We now use UPET and PET-OMAD-S to find out at what pressure the volume per atom of Sr6TeCN2 (P4/mmm) comes to 23.9 Å³, allowing a tolerance of 0.1 Å³. Runs are possible at 0, 1.5, 3 and 6 GPa, and at no other settings in between or beyond these.

At 0 GPa, the first run comes out at 25.1 Å³. At the moment the value is too high. It helps to recall that pressure lowers the volume per atom. Following this, we choose 3 GPa, and the result is 23.6 Å³. Because the target sits between the results at 0 GPa and 3 GPa, we run at 1.5 GPa next. The result is 24.3 Å³. No setting meets the tolerance. The target of 23.9 Å³ falls between the results for 1.5 GPa and 3 GPa, which are next to each other in the list of settings. Of these, 3 GPa comes closest, giving 23.6 Å³. Drawing a straight line between the two results suggests the target would be reached at roughly 2.4 GPa.